Pressure and the volume per atom of AgInTe2 (I-42d)

Search log for AgInTe2 (I-42d): which pressure gives a volume per atom of 31.360 Å³, with a tolerance of 0.100 Å³? Each point is a PBEsol calculation in VASP 6.6.1. Only 0, 1, 2, 3 and 4 GPa are available as settings for the runs.

At 1 GPa, the first calculation returns 32.313 Å³. With the value too high and the fact that pressure lowers the volume per atom, 2 GPa is the next setting to run. It yields 31.697 Å³. From the last two runs, a linear estimate gives roughly 2.5 GPa. The closest setting that can be run is 3 GPa, and it yields 31.144 Å³. Neither 2 GPa nor 3 GPa comes within tolerance of the target, although the two neighbours bracket 31.360 Å³. Of the two, 3 GPa is closer, at 31.144 Å³. By linear interpolation the target would sit at about 2.6 GPa.